Using GFN1-xTB in tblite, we look for the pressure at which Ru (hcp) reaches a lattice parameter c of 4.298 Å, allowing 0.003 Å either way. Runs can only be done at the following settings: 0, 2.5, 5, 7.5 and 10 GPa.

Starting at 7.5 GPa, we get 4.308 Å.

We know that pressure usually shortens the lattice parameters. With the current value too high, that points toward 10 GPa, which comes out at 4.297 Å. With that, the result is inside the tolerance and no further runs are needed.